This entry seeks the strain along [1-100] under uniaxial stress at which Si2GeSn (R3m) has a volume per atom of 24.66 Å³. A deviation of 0.01 Å³ is accepted. The runs use PET-MAD-S 1.6 in UPET 0.3.1. Each run must use one of the settings 0, +0.8, +1.6 and +2.4 %.

The search starts at 0 %. The value there is 24.39 Å³. It is known that stretching a crystal usually gives it more volume. The value reached so far is too low. The next run therefore uses +1.6 %. Its result is 24.57 Å³.

By a linear estimate, the target lies near +2.40 %. The next run uses +2.4 %, which is nearest. It gives 24.66 Å³. The target is met at +2.4 %. The value there is 24.66 Å³. The search used three runs.